**Matching a target band gap within a set of crystals of space group R32**

We sought, among 10 crystals of space group R32, one with a band gap of 5.88 eV, within 0.10 eV. The band gap was calculated for one candidate at a time, using LDA in GPAW 26.7.0. Each structure had been relaxed with PBEsol before the present calculations.

The mean atomic mass of each candidate is already known and listed below.

```
candidate   mean atomic mass (u)
NaLiTa2S6                  58.42
BaAl2SnO6                  40.60
CsBe2BO3F2                 27.53
ScAl2InO6                  30.97
NaLiTa2O6                  48.78
Ta3Nb3Pb2                 154.50
Lu2YTiO6                   58.27
Co2NiRh3                   80.88
NaLiTa2Se6                 86.57
KLiBi2O6                   56.00
```

The choice of the next candidate was based on earlier results for crystals of space group R32, in which a higher mean atomic mass mostly accompanies a smaller band gap. With NaLiTa2Se6 as the first candidate, the band gap is 0.00 eV. The result falls short of the target. Moving to a lower mean atomic mass, we calculated CsBe2BO3F2 (27.53 u) and obtained 5.83 eV. With this result within the tolerance, the crystal meets the target of 5.88 eV, and no further candidates were examined.